**Searching crystals that contain zirconium for a given formation energy**

Among 15 crystals that contain zirconium, one is sought whose formation energy is -1.24 eV/atom, within 0.10 eV/atom. Each candidate is calculated in turn, using PBE in SIESTA.

The table lists each candidate with its mean atomic mass, which is already known.

| candidate | mean atomic mass (u) |
|---|---|
| ZrHf2SiO8 (P-4m2) | 50 |
| ZrTiPb2O6 (P4/mmm) | 65 |
| LaZrGa2Pb2 (Amm2) | 131 |
| ZrTi2Pb3O9 (Cmm2) | 64 |
| ZrTi3N4 (I4/mmm) | 36 |
| ZrTiMoN3 (I4mm) | 46 |
| ZrTiGe2 (P-6m2) | 71 |
| ZrCrN2 (P4/mmm) | 43 |
| Zr4Pd3PtGe4 (Pm) | 97 |
| ZrSi (NiAs type) | 60 |
| ZrHf2SiO8 (I-4m2) | 50 |
| SrZrGa2Pb2 (Amm2) | 122 |
| ZrHf2GeO8 (Pmm2) | 54 |
| ZrTiInN (P-6m2) | 67 |
| Zr3WO8 (P1) | 49 |

The choice is guided by earlier results. For crystals that contain zirconium, those with a higher mean atomic mass mostly show a higher formation energy.

The search starts with Zr3WO8. It gives -2.97 eV/atom. This falls short of the target. The next crystal, Zr4Pd3PtGe4, has a higher mean atomic mass of 97 u. Its result is -0.92 eV/atom. Since this is too high, ZrTiGe2 is chosen next. Its mean atomic mass, 71 u, is lower. It gives -0.41 eV/atom. Against the rule of thumb, ZrTiGe2 moved the result away from the target. So the mean atomic mass is only a rough guide. The search goes on. Since the result is too high, I moved to ZrHf2SiO8 (P-4m2), whose mean atomic mass is lower at 50 u. The result is -2.98 eV/atom. By a linear estimate, the target needs a mean atomic mass of about 64 u. Among the remaining crystals, ZrTi2Pb3O9 is closest (64 u). It gives -2.44 eV/atom. The value is too low. So the search moves to a higher mean atomic mass. The next candidate is ZrTiInN (67 u), which gives -1.17 eV/atom. The value is close enough to -1.24 eV/atom. This crystal is therefore the answer.